In this example we have 11 films with (0001) faces and want to find one whose ionisation energy is 4.35 eV, within 0.10 eV. The ionisation energy is calculated for one candidate at a time, using PBE in VASP. The table below lists the band gap of all candidates, taken from calculations done earlier.

\begin{tabular}{lrrr}
\hline
candidate & crystal structure & film & band gap (eV) \\
\hline
LaCl3(0001) & P6\_3/m & 6.6 Å & 3.3 \\
Sc2O3(0001) & R-3c & 9.4 Å & 4.1 \\
Te(0001) & P3\_221 & 6.0 Å & 0.4 \\
MgO(0001) & P6\_3/mmc & 12.7 Å & 3.3 \\
Sn(0001) & P6\_3/mmc & 7.7 Å, H-capped & 0.1 \\
Si5S2O8(0001) & – & 9 Å, S at the surface & 2.9 \\
HfC(0001) & P6\_3/mmc & 9.3 Å & 0.5 \\
Ge4H(0001) & – & 13 Å, H-capped, H at the surface & 0.0 \\
CaMg2Bi2(0001) & P-3m1 & 15.2 Å & 0.5 \\
MgTiO3(0001) & R-3 & 9.4 Å & 2.3 \\
SrZnCdP2(0001) & – & 15 Å, Zn at the surface & 0.5 \\
\hline
\end{tabular}

A helpful pattern comes from earlier results for films with (0001) faces: when the band gap is larger, the ionisation energy is mostly higher too. We use this to decide where to look.

To get started, we calculate Te(0001) and obtain 5.62 eV.

Since the result is too high, the next candidate should have a smaller band gap. Ge4H(0001), at 0.0 eV, gives 4.36 eV.

This result, 4.36 eV for Ge4H(0001), is close enough to 4.35 eV, so the search is complete after two runs.